The search covers 12 crystals that contain strontium, of which one with a formation energy of -3.4859 eV/atom, to within 0.1000 eV/atom, is required. Each candidate is calculated individually with r2SCAN in the unnamed plane-wave code. The volume per atom of each candidate is known from earlier calculations and is listed below.

```
candidate       structure  volume per atom (Å³)
Sr2CuO3              Immm                  14.5
Ba2SrTi3O9           P4mm                  12.6
Sr2HfTiO6            Amm2                  13.1
Sr2NbPbO6          P4/mmm                  14.7
NaSrInHg           P4/mmm                  29.1
SrAuGe3              I4mm                  21.7
BaSrNb2O6          P4/mmm                  13.5
SrO              P6_3/mmc                  20.3
Sr3TaGa3Si2O14       P321                  13.2
Sr4GeSnO8            C2/m                  13.8
SrZrO3             I4/mcm                  13.9
Ba3SrH6Se12N2         P-6                  24.0
```

Previous results for crystals that contain strontium indicate that the formation energy is mostly higher where the volume per atom is larger. This relation informs the selection.

The first candidate is Sr3TaGa3Si2O14, for which the formation energy comes out as -2.9263 eV/atom.

The result lies above the target. A candidate with a smaller volume per atom is therefore selected, namely Ba2SrTi3O9, at 12.6 Å³, and its calculation yields -3.4242 eV/atom.

This crystal is therefore the one sought, and the search ends.